The aim was to find the share of Pd replaced by Au at which the lattice parameter a of SrPd2Ge2 (I4/mmm) reached 6.187 Å within 0.010 Å. This was determined from PBEsol calculations in VASP 6.6.1. The grid of settings comprised 0, 25, 50, 75 and 100 % only.

The first run, at 0 %, gave 6.157 Å. A value that was too low came from the first run, which used an extreme setting. The remaining settings all lay on one side, so 50 % was taken next, with a result of 6.297 Å.

With the target between the values obtained at 0 % and 50 %, a run at the intermediate setting 25 % was performed, yielding 6.230 Å. No setting met the tolerance. The target of 6.187 Å lay between the results for 0 % and 25 %, which are neighbouring settings, but neither result was close enough. The closer one was 0 %, with 6.157 Å. Linear interpolation between the two results placed the target at about 10 %.